### Adjusting number of layers to reach a target electron affinity in WMoS4 (C2/m)

Using PBE+D3(BJ) in GPAW 26.7.0, runs on WMoS4 (C2/m) are made at several values of number of layers until the electron affinity comes to 4.23 eV, within 0.01 eV. Only the settings 1, 2, 3 and 4 layers were available for the calculations.

The first run, at 1 layer, gave 4.02 eV. Because the first run was made at the extreme setting and its result was too low, the search can proceed in one direction only. The run at 2 layers followed and gave 4.14 eV.

The result moved towards the target without reaching it. A run further on, at 3 layers, gave 4.23 eV. This result falls within the accepted tolerance around the target of 4.23 eV. No further setting was tested.